Finding the biaxial strain in the (001) plane that gives ZrSO (P4/nmm) the wanted density

At which biaxial strain in the (001) plane does the density of ZrSO (P4/nmm) reach 5.79 g/cm³, within 0.01 g/cm³? I answer this question with LDA calculations in the unnamed code. The settings at which I am able to carry out runs are -1, 0, +1 and +2 %.

I begin at -1 %, which gives 5.94 g/cm³. My result is too high at this point. Since stretching a crystal usually lowers its density, the next setting should be 0 %. It gives 5.86 g/cm³. A straight line through the last two runs reaches the target at about +0.9 %. The nearest setting available is +1 %, which gives 5.79 g/cm³. That meets the tolerance, and the search is complete.